## Adjusting the share of Si replaced by Ge to set the mean nearest-neighbour distance of CoSi (P2_13)

We seek the share of Si replaced by Ge at which CoSi (P2_13) has a mean nearest-neighbour distance of 2.380 Å, to within 0.003 Å, and determine it with PBE calculations in the unnamed code. We are restricted to the settings 0, 25, 50, 75 and 100 %, since these are the only ones for which calculations can be run.

Starting at 50 %, we find 2.339 Å. The result falls short of the target. One run cannot show the direction, so we try 75 % as well and obtain 2.349 Å. The step was in the right direction but too short. A run further on, at 100 %, gives 2.378 Å. This is close enough to the target, and no further run is needed.